Among 11 crystals of space group Pmma, one with a formation energy of -0.1298 eV/atom within 0.0200 eV/atom is the goal. We compute the formation energy candidate by candidate with LDA in Quantum ESPRESSO.

Previous calculations fix the volume per atom of every candidate. The table below gathers these results.

<table>
<tr><th>candidate</th><th>volume per atom (Å³)</th></tr>
<tr><td>ZrTaNb2W2</td><td>17.798</td></tr>
<tr><td>ZrTiPb2</td><td>21.355</td></tr>
<tr><td>HfTaSi4</td><td>14.972</td></tr>
<tr><td>HfTi3Si4</td><td>14.430</td></tr>
<tr><td>SiSn</td><td>25.997</td></tr>
<tr><td>ZrHfTa2W2</td><td>18.282</td></tr>
<tr><td>HfTa3Si4</td><td>15.430</td></tr>
<tr><td>TiTaSi4</td><td>14.000</td></tr>
<tr><td>ZrHfV2W2</td><td>16.463</td></tr>
<tr><td>ZrHfNb2W2</td><td>18.244</td></tr>
<tr><td>MgCd</td><td>19.567</td></tr>
</table>

Among crystals of space group Pmma, a larger volume per atom mostly goes with a higher formation energy, as earlier results show. The search uses this to pick candidates. We begin with HfTi3Si4 and obtain -0.5939 eV/atom. Since the value is too low, the search moves to MgCd, whose volume per atom is larger at 19.567 Å³. Its result is -0.1431 eV/atom. This matches the target of -0.1298 eV/atom, and the search stops after two runs.